**Pressure as a control parameter for the lattice parameter a of ZrH2 (I4/mmm)**

For ZrH2 (I4/mmm), the pressure required to bring the lattice parameter a to 3.4846 Å, within 0.0030 Å, was established by a series of PBEsol calculations with VASP. Runs can be performed only at the settings 0, 4, 8 and 12 GPa, and no intermediate values are accessible.

The first calculation, performed at 12 GPa, yielded 3.4651 Å.

The value obtained so far was too low. Since pressure usually shortens the lattice parameters, the search moved to 8 GPa, which gave 3.4825 Å.

This is within the tolerance, and the search was therefore ended.